For YHSe (P-6m2), the strain along [11-20] under uniaxial stress is varied until the volume per atom reaches 16.656 Å³, within 0.010 Å³. Each value comes from optB86b-vdW in VASP. Settings available for runs: 0, +0.8, +1.6 and +2.4 %. Intermediate values are not covered.

We start at +1.6 % and obtain 16.569 Å³.

The current result is too low, and stretching a crystal usually gives it more volume. The search therefore moves to +2.4 % and obtains 16.650 Å³. With this result inside the tolerance, the search is complete.